For Ga3InSe3S (P3m1), we look for the biaxial strain in the (0001) plane that gives an in-plane stress of 1.4 GPa within 0.2 GPa. Each run is a calculation with PBE+D3(BJ) in VASP. Calculations can be carried out only at the following settings: -2, -1, +1 and +2 %.

We begin at -2 % and obtain -2.2 GPa. The value obtained so far is too low. Since more stretching needs more tensile stress, the next run uses +1 %, which gives 1.0 GPa.

The value moved toward the target without reaching it. Continuing in the same direction, +2 % gives 1.9 GPa. No available setting meets the tolerance. The target of 1.4 GPa falls between the results for the neighbouring settings +1 % and +2 %, and the closest result is that of +1 %, namely 1.0 GPa. Linear interpolation between the two places the target at about +1.4 %.